The aim is to locate the biaxial strain in the (0001) plane for which BN (P-6m2) has a band gap of 3.81 eV, accurate to 0.01 eV, and tblite calculations at the GFN1-xTB level serve this purpose. In practice this question can only be addressed at -1, 0, +1 and +2 %, since these are the only settings at which runs are possible.

The first run, at −1 %, gives 4.05 eV. A value that is too high at the very end of the range leaves only the settings on one side to be tried, and the search accordingly moved to 0 %, where the result was 3.97 eV. On a linear estimate the target lies at about +2.0 %, and at +2 %, the nearest setting available, one obtains 3.81 eV. This lies within the tolerance, and the search ended there.